Calculations with mBJ in VASP search 12 crystals of two elements for a minimum direct gap of 5.155 eV, within 0.300 eV. One candidate is calculated at a time. The calculations used structures relaxed beforehand with PBEsol.

The table lists the candidates with their known mean atomic mass.

```
candidate           mean atomic mass (u)
Ge3N4 (P31c)                        39.1
AlSb (zinc blende)                  74.4
MgS (P6_3mc)                        28.2
CO2 (P6_322)                        14.7
In2O3 (R-3c)                        55.5
AlN (wurtzite)                      20.5
Sc2O3 (R-3c)                        27.6
CO2 (P4_12_12)                      14.7
Pb2O3 (P2_1/c)                      92.5
ZnS (zinc blende)                   48.7
Si7Sn (Cm)                          39.4
SiGe9 (R3m)                         68.2
```

Among crystals of two elements, a higher mean atomic mass mostly goes with a smaller minimum direct gap, according to earlier results. The search made use of this.

The search begins with Ge3N4, which gives 3.764 eV.

This is too low. A crystal with a lower mean atomic mass is next. This is Sc2O3, with a mean atomic mass of 27.6 u. It gives 5.532 eV.

By a linear estimate, the target lies at a mean atomic mass of about 30.1 u. The nearest candidate left is MgS (28.2 u). It gives 5.090 eV.

The crystal meets the condition. The search took three runs.